We want the lattice parameter b of Ta2O5 (Cmmm) to be 13.53 Å, give or take 0.03 Å. The setting we change is the share of O replaced by Se. Each run is a HISS calculation in the unnamed plane-wave code. Only a fixed set of settings can be run: 0, 2, 3.33 and 5 %.

Our first setting is 3.33 %. It gives 13.18 Å.

Too low. We do not yet know which way the setting should move. A second run at 2 % gives 13.11 Å.

Wrong direction. We go to the other side, to 5 %, and get 13.52 Å.

This is close enough to the target of 13.53 Å, and we stop after three runs.